### Protocol: finding a chosen density within a set of crystals that contain selenium

The task is to find, among 12 crystals that contain selenium, one with a density of 4.73 g/cm³ ± 0.10 g/cm³. Candidates are calculated one after another with r2SCAN in VASP. The mean atomic mass of each candidate is already known and is listed below.

```
candidate             mean atomic mass (u)
Hg4TeSe2S (Cm)                       140.0
Ga4TeSeS2 (Ama2)                      68.7
TlAgSe2 (I-4m2)                      117.5
Sn3PbSe4 (Pm-3m)                     109.9
Zn3CdSe3S (R3m)                       72.2
ZrSe2 (I4_1/amd)                      83.1
HgSnTeSe (Pm)                        131.5
Rb2Se (antifluorite)                  83.3
Na2HgSnSe3S (Cm)                      79.3
Mg3Hg2Se5 (I-4m2)                     86.9
GaCu2AgSe4 (I-42m)                    77.6
Fe2Se3O9 (P6_3/m)                     35.2
```

Among crystals that contain selenium, a higher mean atomic mass has mostly gone together with a higher density in earlier results. The search uses this as a guide. GaCu2AgSe4 is calculated first, and its density is 5.76 g/cm³. The result lies above the target, which points to a lower mean atomic mass. The next candidate is Ga4TeSeS2, with 68.7 u, and it gives 4.75 g/cm³. The deviation is within the tolerance. The crystal sought has therefore been found after two runs.